For Sb (bcc), find the pressure at which the density comes to 7.752 g/cm³ within 0.020 g/cm³. Each run is a calculation with HSE06 in VASP. The setting must be one of 0, 1, 2 and 4 GPa, as no other runs are possible.

To begin, 2 GPa is tried, giving 7.959 g/cm³. The value so far is too high. Since pressure raises the density, the next setting is 0 GPa, which gives 7.756 g/cm³. That result is close enough to the target of 7.752 g/cm³, and the search stops after two runs.